This search concerned the thickness of a film with (110) faces needed for BaSe (rock salt) to reach a mean nearest-neighbour distance of 3.064 Å, within 0.009 Å. The mean nearest-neighbour distance was calculated with SevenNet-l3i5, using SevenNet. Runs were possible at 4.7, 9.4, 14.1 and 18.9 Å and at no intermediate or further settings.

The search began at 14.1 Å, which gave 3.209 Å. Too high a value had been obtained, and with only one run the direction was unclear. At 9.4 Å, the second run gave 3.154 Å. That step moved towards the target without reaching it, and a run further on, at 4.7 Å, gave 3.066 Å. The result lay within the tolerance of the target, so the search for 3.064 Å was complete after three runs.